I wanted to find out which of 10 crystals that contain hafnium had a band gap of 4.567 eV, within 0.200 eV. The candidates were calculated one at a time with HSE06 in VASP 6.6.1. The crystal structures used here had been relaxed beforehand with r2SCAN. The following table lists the candidates with their mean atomic mass, which did not need to be calculated.

| candidate | mean atomic mass (u) |
|---|---|
| Hf3P4 (C2/m) | 94.20 |
| ZrHf3O8 (P-4m2) | 62.89 |
| Hf3SiO8 (Cmmm) | 57.63 |
| HfTiTaRuO8 (P-1) | 53.03 |
| ZrHfSn2S8 (C2/m) | 63.63 |
| Hf4GeSn3 (P-43m) | 142.84 |
| Zr2HfTiO8 (I-4) | 44.73 |
| Hf3Si2 (P4/mbm) | 118.33 |
| HfSi3Ge2N8 (Cc) | 37.15 |
| Ca2HfTiO6 (P4/mmm) | 40.25 |

The choice was guided by earlier results for crystals that contain hafnium, in which a higher mean atomic mass was mostly found together with a smaller band gap. For the first candidate, HfTiTaRuO8, the band gap was 1.501 eV. This was too low, so a crystal with a lower mean atomic mass was chosen next: HfSi3Ge2N8, whose mean atomic mass was 37.15 u. It gave 4.534 eV. This identified the crystal that had been sought, so no more candidates were checked.